## Finding the pressure that gives Ti2AlMoC2 (P6_3mc) its desired volume per atom

At which pressure does the volume per atom of Ti2AlMoC2 (P6_3mc) reach 12.199 Å³, within 0.030 Å³? Calculations with PBE in Quantum ESPRESSO 7.5 are used to answer this question. Within this study, a crystal can be computed at 0, 2.5, 5 and 7.5 GPa only.

The first run, at 0 GPa, gives 12.461 Å³.

It is well established that pressure lowers the volume per atom. As the current result was too high, the setting 5 GPa was the sensible next choice, and it returned 12.140 Å³.

With the target enclosed by the runs at 0 GPa and 5 GPa, the search continues at 2.5 GPa and obtains 12.294 Å³.

No setting met the target. The results at 2.5 GPa and 5 GPa, which are neighbouring settings, bracket 12.199 Å³, yet neither lies within the tolerance. The closer of the two is 5 GPa, at 12.140 Å³, and a straight-line interpolation between them reaches the target near 4.0 GPa.

The following table summarises each of these runs in turn, from the first to the last.

| pressure (GPa) | volume per atom (Å³) |
|---|---|
| 0 | 12.461 |
| 5 | 12.140 |
| 2.5 | 12.294 |